**Finding the share of Te replaced by S that gives WTe2 (single layer) the desired mean nearest-neighbour distance**

Calculations with PET-OMat-S in UPET were used to determine at which share of Te replaced by S the mean nearest-neighbour distance of WTe2 (single layer) comes to 2.43 Å, within 0.01 Å. Runs are available at 0, 25, 62.5, 87.5 and 100 % and at no other settings, which means the setting in question can only be one of these.

The first run, at 62.5 %, gives 2.51 Å. Being too high, this value calls for a second run to settle the direction, made at 0 % and giving 2.76 Å. Drawing a straight line through the two most recent points puts the target at roughly 82 %, and the run at 87.5 %, the nearest available setting, yields 2.45 Å. The change went the right way but fell short, and a run further along, at 100 %, yields 2.42 Å. The result is within the tolerance of the target, which concludes the search.

The table below lists every run described above, in the order in which it was carried out.

| share replaced (%) | mean nearest-neighbour distance (Å) |
|---|---|
| 62.5 | 2.51 |
| 0 | 2.76 |
| 87.5 | 2.45 |
| 100 | 2.42 |